The question here is which biaxial strain in its plane brings the film height of CdI2 (single layer) to 3.388 Å, with a tolerance of 0.008 Å. The runs were done with PBEsol in GPAW. Runs are possible only at the following settings: 0, +1, +2 and +4 %.

We start at +4 % and obtain 3.257 Å. Since the first run already used a setting at the edge of the range and gave too low a value, only one direction is left. The run with +2 % gives 3.333 Å. A straight line through the last two runs reaches the target at about +0.6 %. The nearest available setting is +1 %, which gives 3.370 Å. The last step went the right way but not far enough, so we go further, to 0 %. It gives 3.408 Å. Neither 0 % nor +1 % gives a result within the tolerance, although the target of 3.388 Å lies between them and no setting lies between the two. Of these, +1 % is closest, with 3.370 Å. Drawing a straight line between the two results, the target would be reached at about +0.5 %.